At what biaxial strain in the (0001) plane does the minimum direct gap of SiGeO4 (P321) equal 4.580 eV to within 0.009 eV? This is determined by r2SCAN calculations in VASP. Calculations are available only at the following settings: -2, -1, 0, +1 and +2 %.

Starting at 0 %, the result is 4.625 eV. The value is above the target. To find which way the setting must move, a second run is made at -1 %, which gives 4.670 eV. A straight line through the last two runs reaches the target at about +1.0 %. The nearest available setting is +1 %, which gives 4.577 eV. The tolerance is met, and no further runs are needed. The search took three runs.